This search aims to find which of 13 crystals that contain lanthanum reaches a band gap of 2.386 eV, to within 0.100 eV. The calculations use PBE in VASP, one crystal after another.

Each candidate's volume per atom has been calculated before, and those values are collected below.

| candidate | volume per atom (Å³) |
|---|---|
| NaLaSn2O6 (Fm-3m) | 13.51 |
| La2Tl2Sb2O (Imm2) | 29.16 |
| LaTlSeS (R3m) | 31.24 |
| CaLiLaHf3O9 (P3m1) | 14.03 |
| LaGd3S6 (P3m1) | 24.82 |
| La2Al3Ru (R-3m) | 20.97 |
| La2ZnAg (P4/mmm) | 27.34 |
| CaLaScO4 (I4mm) | 14.40 |
| LaTlO3 (cubic perovskite) | 15.99 |
| La3AlO6 (P3m1) | 14.95 |
| La2Y2Si3 (P-6m2) | 31.52 |
| La2AlPtGe2 (Imm2) | 23.61 |
| La2AlGaO6 (R-3) | 11.66 |

In earlier calculations on crystals that contain lanthanum, a larger volume per atom has mostly been accompanied by a smaller band gap, which gives the search a sensible direction. The first candidate is CaLiLaHf3O9, and its band gap comes out at 3.492 eV. Being too high, the result points towards a larger volume per atom, so La2Al3Ru is tried next. Its volume per atom is 20.97 Å³, and it yields 0.000 eV. Joining the last two results with a straight line points to a volume per atom of about 16.23 Å³. Among those still untried, LaTlO3 (15.99 Å³) is nearest, and its result is 0.000 eV. Being too low, the result points towards a smaller volume per atom, so CaLaScO4 is tried next. Its volume per atom is 14.40 Å³, and it yields 3.475 eV. On a linear estimate from the last two results, the target lies at a volume per atom near 14.90 Å³. La3AlO6, with 14.95 Å³, is the closest of the remaining crystals and gives 2.388 eV. This is within the tolerance of the target value, so this crystal is the answer.